## Finding the pressure at which AlInO3 (cubic perovskite) reaches a target mean nearest-neighbour distance

This section determines which pressure brings the mean nearest-neighbour distance of AlInO3 (cubic perovskite) to 2.008 Å within 0.002 Å, using MACE-MPA-0 in MACE 0.3.16. Calculations are available only at 0, 3, 6 and 9 GPa.

At 9 GPa, the starting point, the value is 1.982 Å.

So far the value is too low. It is known that pressure usually brings the atoms closer together. The next run accordingly used 6 GPa and obtained 1.995 Å.

A straight line through the last two runs reaches the target at about 3.0 GPa. The nearest available setting is 3 GPa, which gives 2.008 Å.

The value falls within the tolerance, which ends the search after three runs.

Every run mentioned above appears in the following table, ordered as the runs were carried out.

| pressure (GPa) | mean nearest-neighbour distance (Å) |
|---|---|
| 9 | 1.982 |
| 6 | 1.995 |
| 3 | 2.008 |